The task: find the share of Si replaced by Sn at which SiC (wurtzite) has a lattice parameter a of 3.41 Å, to within 0.02 Å. Each run is a MACE-MPA-0 calculation in MACE 0.3.16. Keep in mind that runs can be done at 0, 16.7, 66.7, 83.3 and 100 % and nowhere in between.

A first run at 16.7 % gives 3.18 Å. Too low. To learn which way to move, we run a second time at 0 % and get 3.11 Å.

From the last two runs, a linear estimate puts the target at about 72 %. At 66.7 %, the nearest available setting, the result is 3.42 Å. This is within the tolerance, so the search stops here.

The runs described above appear below in the same order as they were made.

```
share replaced (%)  a (Å)
16.7                 3.18
0                    3.11
66.7                 3.42
```